The task is to pick, from 14 point defects in crystals that contain platinum, one with a change in volume per atom of 1.3 %, allowing 0.2 % either way. The change in volume per atom of each candidate is calculated with rev-vdW-DF2 in VASP 6.6.1, one at a time.

Before starting, it helps to look at the distance to the site's neighbours of the candidates, which earlier calculations have already provided.

```
candidate     crystal structure                      defect  mean distance to neighbours (Å)
PtSn2Se5S                  P3m1  As-doped, cell of 36 atoms                           2.5422
ZrPt2Se6                  P-3m1  Ta-doped, cell of 36 atoms                           2.6313
TaPtSe4                   P-3m1   I-doped, cell of 24 atoms                           2.7507
ZrPtSe2S2                  P3m1  Cl-doped, cell of 24 atoms                           2.6809
HfPtTe2S2                    Pm  Cl-doped, cell of 24 atoms                           2.8183
ZrPtTe2S2                    Pm  Se-doped, cell of 24 atoms                           2.5677
Pt3TeSe4S                    Cm  Br-doped, cell of 27 atoms                           2.7050
Hf2PtSn2Se10               P3m1                      10% Cl                           2.8596
Pt4Se5S3                   P3m1  Fe-doped, cell of 36 atoms                           2.3997
PtSn2SeS5                  P3m1  Fe-doped, cell of 36 atoms                           2.3401
Pt5Se3S7                   P3m1                      20% Fe                           2.3778
PtSn2Se2S4                P-3m1  Br-doped, cell of 36 atoms                           2.8843
PtGeSb2Te5                 P3m1  Ga-doped, cell of 36 atoms                           3.0072
PtSe2                 CdI2 type  Sn-doped, cell of 27 atoms                           2.6837
```

To choose among the candidates, we relied on a trend seen in earlier results for point defects in crystals that contain platinum: a larger distance to the site's neighbours mostly goes with a larger change in volume per atom.

First we calculate I-doped TaPtSe4, which gives 2.1 %. The result is above the target. Following the rule of thumb, we turn to a smaller distance to the site's neighbours and try Ta-doped ZrPt2Se6 (2.6313 Å), which gives -0.5 %. The last two results define a straight line, which meets the target at a distance to the site's neighbours of about 2.7140 Å. Of the remaining candidates, Br-doped Pt3TeSe4S with 2.7050 Å is nearest to this, and it gives 1.2 %. This crystal fulfils the target of 1.3 %. It is the one we were looking for, found after three runs.